The task is to find, among 9 crystals of space group Pmn2_1 that contain boron, a crystal with a formation energy of −0.31 eV/atom, within 0.02 eV/atom. Each candidate is calculated in turn with PBE in GPAW.

For each candidate, the volume per atom is known from earlier calculations and appears below.

```
candidate	volume per atom (Å³)
NiPdB	11.43
FeCoB2	7.92
Ir2B3C	10.16
FeNiB2	7.95
CoNiB2	7.96
GaBAs2	18.43
Os2B3C	9.05
CrFeBP	9.86
NiAuB	12.28
```

In earlier results for crystals of space group Pmn2_1 that contain boron, volume per atom and formation energy mostly rise together: a larger volume per atom tends to mean a higher formation energy. The first candidate is Ir2B3C, with a formation energy of 0.11 eV/atom. That is too high, so the next candidate should have a smaller volume per atom: FeCoB2, with 7.92 Å³. It gives −0.36 eV/atom. Linear estimate from the last two results: a volume per atom of about 8.16 Å³. The nearest remaining candidate is CoNiB2, with 7.96 Å³, and it gives −0.32 eV/atom. This crystal is the one we were looking for, and the search stops here.